At which biaxial strain in the (10-10) plane the minimum direct gap of Ba2PCl (R-3m) comes to 1.51 eV, within 0.01 eV, is settled here by calculations with AM05 in SIESTA. Within this work, runs are possible at -1.5, 0, +1.5 and +3 % and at no other settings.

Starting at 0 %, the calculation gives 1.46 eV. One run does not reveal in which direction a higher value lies, so a second run is made at -1.5 %. The result is 1.32 eV. Moving away from the target means the other side must be tried, so a run is made at +1.5 %, which yields 1.49 eV. The last step went the right way but not far enough, so the next run is at +3 %, further on. It gives 1.51 eV. The tolerance is satisfied at this point, which concludes the search.